**Finding the right maximum zone-centre phonon frequency without LO shift among crystals that contain indium**

The goal was to find, among 11 crystals that contain indium, a crystal with a maximum zone-centre phonon frequency without LO shift of 369 cm⁻¹, give or take 10 cm⁻¹. Candidates were calculated one by one with PET-OMat-S+D3(BJ) in UPET 0.3.1.

Below are the candidates together with their bulk modulus, as found in earlier calculations.

| candidate | bulk modulus (GPa) |
|---|---|
| GaIn5As5P (P3m1) | 56.5 |
| In8Se5S3 (Pm) | 27.9 |
| Sc2AlInN4 (R-3m) | 202.5 |
| GaInP2 (P3m1) | 70.6 |
| InSe (R3m) | 28.1 |
| LiInBi8Te14 (P2/m) | 41.5 |
| Al2InAsP2 (Imm2) | 74.8 |
| In2SbI (P6_3mc) | 17.0 |
| Ga5InBi3As3 (P3m1) | 48.8 |
| LaInSe3 (Pnma) | 53.4 |
| InSb3Te4Se2 (Cm) | 34.1 |

This rule held for crystals that contain indium in earlier results: those with a higher bulk modulus mostly had a higher maximum zone-centre phonon frequency without LO shift. It shaped the order of the search.

The first candidate was LaInSe3, with a maximum zone-centre phonon frequency without LO shift of 201 cm⁻¹. Too low, and the search moved to a higher bulk modulus, choosing Al2InAsP2 (74.8 GPa), which gave 438 cm⁻¹. Joining the last two results with a straight line suggested a bulk modulus near 68.6 GPa. GaInP2, at 70.6 GPa, was the nearest remaining choice and gave 366 cm⁻¹. GaInP2 gave 366 cm⁻¹, close enough to 369 cm⁻¹. In all, three runs were needed.